**Searching crystals of space group P31m for a given elastic constant C12**

Here the goal is an elastic constant C12 of 143.31 GPa, to within 5.00 GPa, among 16 crystals of space group P31m. I did the calculations one by one with PET-MAD-S 1.6 in UPET 0.3.1. For each candidate, the formation energy is known from earlier calculations and is shown below.

\begin{tabular}{lr}
\hline
candidate & formation energy (eV/atom) \\
\hline
TiMoC & -0.58 \\
Al3Ga2InP6 & -0.59 \\
TaNbC & -0.66 \\
ScIn5N6 & -0.41 \\
ScAl2B3N6 & -1.02 \\
Ga6SbAs5 & -0.39 \\
Al5GaAs6 & -0.58 \\
Sc5AlN6 & -1.97 \\
In5BN6 & -0.14 \\
YIn5N6 & -0.38 \\
AlMoC & -0.01 \\
Al6P5N & -0.78 \\
Al2Ga3InN6 & -0.90 \\
TaNbN & -1.05 \\
Al5GaN6 & -1.49 \\
TiWN & -0.95 \\
\hline
\end{tabular}

I chose the next candidate using a trend from earlier results: for crystals of space group P31m, a higher formation energy mostly means a lower elastic constant C12. I started with Ga6SbAs5, which gives 39.28 GPa. To bring the value up, TaNbN is chosen for its lower formation energy (−1.05 eV/atom). Result: 142.34 GPa. This crystal is the one I was searching for.